## Which strain along [100] under uniaxial stress yields the wanted volume per atom in W4Se7S (Cm)

Which strain along [100] under uniaxial stress gives W4Se7S (Cm) a volume per atom of 20.96 Å³? A deviation of up to 0.04 Å³ is accepted. The volume per atom is calculated with r2SCAN+rVV10 in VASP. Calculations can be done for -1.5, 0, +1.5 and +3 % and for no other setting.

At 0 %, the result is 20.44 Å³. Current value: too low. Because stretching a crystal usually gives it more volume, we move to +1.5 %. Result: 20.70 Å³. The linear estimate from the last two runs is about +3.0 %. We take +3 %, the nearest available, and obtain 20.96 Å³. This is within the tolerance. The search ends.